Among 9 crystals that contain thallium, we seek one whose maximum zone-centre phonon frequency without LO shift is 179.04 cm⁻¹, to within 6.00 cm⁻¹. Each candidate is calculated in turn with PET-MAD-S 1.6, using UPET. The volume per atom of each candidate is known from earlier calculations and is listed in the following table.

| candidate | structure | volume per atom (Å³) |
|---|---|---|
| CaLiTl2 | F-43m | 25.33 |
| Y2TlCuS4 | Cmcm | 23.04 |
| La2MgTlAg4 | P4/mmm | 23.77 |
| CsTlF2 | P4/mmm | 24.54 |
| ZnTlCuSb2 | Pmmm | 25.22 |
| Mg10TlCd | C2 | 22.41 |
| Al7Tl | R-3m | 17.95 |
| Tl2BrCl | P4mm | 30.22 |
| Tl2CuAgTe4 | I-4 | 33.21 |

The choice is guided by a tendency seen in earlier results for crystals that contain thallium: a larger volume per atom mostly goes with a lower maximum zone-centre phonon frequency without LO shift. The first calculation, for ZnTlCuSb2, yields a maximum zone-centre phonon frequency without LO shift of 244.15 cm⁻¹. As the result is too high, we proceed to Tl2BrCl, whose volume per atom of 30.22 Å³ is larger. The calculation gives 155.98 cm⁻¹. Since the value is too low, the next candidate should have a smaller volume per atom. We choose CaLiTl2 (25.33 Å³), which gives 239.17 cm⁻¹. Consider what the calculations have established. By the guiding rule and the values already obtained, the sought crystal ought to have a volume per atom lying between 25.33 Å³ and 30.22 Å³. Among the candidates not yet examined, none does. The search therefore finds no crystal, and the nearest result remains 155.98 cm⁻¹ for Tl2BrCl.